## Matching a wanted effective hole mass within crystals that contain strontium

Among 11 crystals that contain strontium, find one with an effective hole mass of 1.940 mₑ (tolerance 0.100 mₑ). Calculations: PBEsol in VASP 6.6.1, one candidate per run.

Here are the candidates with their band gap, taken from earlier calculations:

```
candidate,band gap (eV)
SrCa2Ti3O9 (Amm2),2.1
Sr4TeSe3 (Pm-3m),1.9
Sr2Zr7O16 (R-3),4.0
KSr2AsBr2 (P-6m2),0.6
BaSrP4O12 (P2/m),5.2
SrCaTi2O6 (Fm-3m),1.8
SrPH (R3m),0.6
Rb2SrSnIBr5 (Pmmm),1.1
SrSc2HfO6 (R32),2.8
SrHf2Si6PbO18 (P312),4.2
Sr2Ca2GeSn (Pmn2_1),0.3
```

Among crystals that contain strontium, those with a larger band gap have mostly had a larger effective hole mass in earlier results. That guides which candidate to try.

First up: Sr2Ca2GeSn, giving 0.357 mₑ. As the value fell short of the target, SrSc2HfO6, whose band gap is larger at 2.8 eV, was calculated next and gave 0.805 mₑ. Too low. A larger band gap should help, so the next candidate is SrHf2Si6PbO18, with a band gap of 4.2 eV. It gives 1.920 mₑ. That is the one, so no further candidates need to be checked.